Using optB88-vdW in SIESTA 5.4.2, we search for the thickness of a film with (001) faces that gives ZrO2 (I4_1/amd) an electron affinity of 2.94 eV, within 0.01 eV. The settings available for the runs were 5.3, 8, 10.7 and 13.3 Å, and no others.

Our first run is at 10.7 Å, and it comes out at 2.91 eV. That is too low, and one run does not tell us which way to go, so a second run follows at 13.3 Å. It gives 2.94 eV. That is close enough to the target of 2.94 eV, and the search stops after two runs.